For LaFeAsO (P4/nmm), we search for the pressure that gives a mean nearest-neighbour distance of 2.3280 Å within 0.0010 Å. The calculations use PBE in VASP 6.6.1. The available settings are 0, 2, 4 and 6 GPa, and no others.

The search begins at 0 GPa, where the result is 2.3524 Å.

The current result is too high. It is known that pressure usually brings the atoms closer together. The search accordingly steps to 4 GPa, where the value becomes 2.3357 Å.

A straight line through the two latest results crosses the target near 5.8 GPa. We therefore calculate at 6 GPa, the nearest setting, and get 2.3279 Å.

The value falls within the tolerance, and the search concludes here.